Selection of a crystal by mean nearest-neighbour distance from crystals that contain arsenic

Among 13 crystals that contain arsenic, the search looks for a mean nearest-neighbour distance of 2.111 Å, allowing 0.020 Å. Each candidate is calculated separately with PBEsol in Quantum ESPRESSO.

For each candidate, the mean atomic mass is known in advance. The table lists it.

```
candidate    structure  mean atomic mass (u)
Be2SiGeAs4         I-4                  52.3
Al2SbAs          P-4m2                  62.7
Sc6AsN5           P31m                  34.6
In5Sb2As3          R3m                 104.2
La4As3P          Pm-3m                 101.4
AlAs          P4_2/mnm                  51.0
Al3Sb3As4P2         Cm                  67.3
GaIn3As4            Cm                  89.2
Al4GaAs5           R3m                  55.2
V3Al3As8            R3                  59.5
Al3As2P           P3m1                  43.6
Al2AsP          Pmc2_1                  40.0
Al2B3As2P3        Imm2                  32.9
```

Among crystals that contain arsenic, a higher mean atomic mass has mostly gone with a larger mean nearest-neighbour distance in earlier results. The search uses this as a guide.

1. The first candidate is Al2AsP. Its mean nearest-neighbour distance comes out as 2.389 Å.
2. The value is too high. The candidate Al2B3As2P3 has a lower mean atomic mass, 32.9 u, and its result is 2.104 Å.

The crystal meets the criterion, so no further candidate is needed. Total: two runs.